Which biaxial strain in the (100) plane gives PtSnS4 (P2/m) the wanted band gap?

The question here is at which biaxial strain in the (100) plane the band gap of PtSnS4 (P2/m) reaches 0.870 eV, within 0.020 eV. Calculations with r2SCAN+rVV10 in VASP answer it. The structures were not relaxed with the same method. That step had been done with PBE+D3(BJ) beforehand. Since the calculations can only be done at -2, -1, 0, +1 and +2 %, the question really comes down to which of these settings gets closest.

A first run at −2 % gives 1.107 eV. Starting at an extreme setting has a useful consequence here: the value was too high, so every remaining candidate lies on the same side. The next run used −1 % and returned 0.980 eV. If the value changed linearly, the target would be reached near −0.1 %. So the next run is at 0 %, the nearest setting available, giving 0.861 eV. That is within the tolerance, so the search stops here.